At which pressure does the band gap of InGaZnO4 (R3m) come to 4.205 eV, within 0.020 eV? Calculations with DD-r2SCANH in the unnamed code answer this. The geometries rest on a prior relaxation with r2SCAN, a different method from the one used for the values. Only the settings 0, 2.5, 5 and 10 GPa are available for this search.

A first run at 2.5 GPa returns 4.108 eV. This is below the target. One run does not show which way to move, so a second run follows at 5 GPa. It gives 4.193 eV. With this result inside the tolerance, the search concludes after two runs.